Effective hole mass among crystals of four elements

The question addressed here is which of 10 crystals of four elements has an effective hole mass of 1.7 mₑ, within 0.1 mₑ. The effective hole mass is calculated for one candidate at a time with PBE in Quantum ESPRESSO 7.5.

Previous calculations have established the minimum direct gap of each candidate, and these values are summarized in the table.

| candidate | structure | minimum direct gap (eV) |
|---|---|---|
| ScTi2AgO6 | I-42m | 1.788 |
| LaSc2BiO6 | R32 | 1.866 |
| HfZn2SnO6 | R3 | 2.537 |
| Sc4InB2N7 | Cm | 0.899 |
| NbPbAsO6 | P312 | 1.271 |
| Sc2Al3BiO9 | Cmmm | 2.020 |
| Li3SbTe4O12 | P1 | 2.595 |
| Ba2Zr2N3F3 | P-4m2 | 1.797 |
| Mg2ScNbO6 | P4/mmm | 1.689 |
| ScInBi2O6 | R3 | 3.188 |

Among crystals of four elements, previous calculations indicate that a larger minimum direct gap generally accompanies a larger effective hole mass. The search is directed accordingly. For LaSc2BiO6, the first candidate, the effective hole mass is found to be 3.6 mₑ. Because this value is above the target, the next calculation concerns Sc4InB2N7, whose minimum direct gap is smaller, at 0.899 eV. It returns 0.6 mₑ. A linear estimate from the last two results puts the target near a minimum direct gap of 1.254 eV. Of the candidates still available, NbPbAsO6, at 1.271 eV, is closest, and its calculation yields 0.6 mₑ. Because this value is below the target, the next calculation concerns ScTi2AgO6, whose minimum direct gap is larger, at 1.788 eV. It returns 1.7 mₑ. Accordingly, this is the crystal sought, and no further candidates need to be examined.